Which of 11 crystals that contain gallium has a volume per atom of 28.098 Å³, within 0.400 Å³? The volume per atom is calculated for one candidate at a time with PET-MAD-S 1.6+D3(BJ) in UPET.

The table below gives the known mean atomic mass for every candidate.

```
candidate         mean atomic mass (u)
AlGa2As3 (I-4m2)                    65
MgAlGaSe4 (I-4)                     62
GaIn3Se4 (Pm)                       91
Al2Ga4As3P3 (P1)                    54
AlGaIn3Sb5 (Cm)                    105
Sc3Al2GaN6 (Cm)                     29
Al5GaSb3As3 (Pm)                    66
Al3GaAs3P (R3m)                     51
GaIn3TeSe3 (Cm)                     97
GaAlP2 (Pmc2_1)                     40
GaInS3 (R32)                        56
```

The selection is guided by a trend seen in earlier results for crystals that contain gallium: those with a higher mean atomic mass tend to have a larger volume per atom. GaInS3 is calculated first. Its volume per atom is 19.887 Å³. The value lies below the target. Moving to a higher mean atomic mass, the next choice is GaIn3Se4 (mean atomic mass: 91 u), with the result 27.940 Å³. This candidate satisfies the target within the tolerance, which completes the search after two runs.